We search for the biaxial strain in the (0001) plane that brings the mean nearest-neighbour distance of NaNbO3 (R3c) to 2.0126 Å ± 0.0010 Å. All runs use PBEsol in Quantum ESPRESSO. The choice of setting is limited to 0, +0.8, +1.6 and +2.4 %.

The first run, at 0 %, gives 1.9945 Å. The last result is too low, and stretching a crystal usually moves its atoms apart. The next setting is +0.8 %. It yields 2.0033 Å. A linear estimate from the last two runs puts the target near +1.65 %. We run at +1.6 %, the closest setting, and get 2.0124 Å. This value is within the tolerance of the target. The search took three runs in total.